**Adjustment of biaxial strain in the (0001) plane to obtain a given band gap in GaInS2 (P-6m2)**

For GaInS2 (P-6m2), the biaxial strain in the (0001) plane is sought at which the band gap equals 0.84 eV, with a tolerance of 0.03 eV. The values are obtained from calculations with PBE+D3(BJ) in GPAW. Calculations can be performed only at the following settings: -1, 0, +1 and +2 %.

A first calculation is carried out at 0 % and returns 1.04 eV.

This value is too high, and a single run does not indicate in which direction to proceed. A second run is therefore made at +1 %, giving 0.85 eV.

This value lies within the tolerance, and the search concludes.